Calculations with PET-OMat-S in UPET 0.3.1 determine the strain along [001] under uniaxial stress at which the maximum zone-centre phonon frequency without LO shift of CoNiSi4 (P4/mmm) comes to 404.0 cm⁻¹, within 1.0 cm⁻¹. Runs are available only at -2, -1, 0, +1 and +2 %.

Starting at 0 % gives a value of 381.3 cm⁻¹. The first value falls short of the target. A run at −1 % is needed to show the direction and yields 391.1 cm⁻¹.

A straight line through the last two runs reaches the target at about −2.3 %. The nearest available setting, −2 %, gives 403.5 cm⁻¹. After three runs, the setting −2 % gives 403.5 cm⁻¹, which meets the target of 404.0 cm⁻¹.